**Finding the share of Nb replaced by V that gives TaNbN (Cm) a chosen formation energy**

The aim is a formation energy of -1.0195 eV/atom for TaNbN (Cm), within 0.0004 eV/atom, and the setting to vary is the share of Nb replaced by V. Each run is an r2SCAN calculation in VASP. Runs are possible at 0, 33.3, 66.7 and 100 %, and at no other settings.

To start, I take 33.3 % and get -1.0419 eV/atom.

This falls short of the target. To see which way the value moves, I add a run at 0 % and get -1.0671 eV/atom.

From a straight line through the two latest points I estimate about 63 %. So I run at 66.7 %, the nearest setting available, and find -1.0205 eV/atom.

That moved in the right direction, though not far enough. The next run is at 100 %, further on, and gives -1.0195 eV/atom.

That is within the tolerance, so I stop here.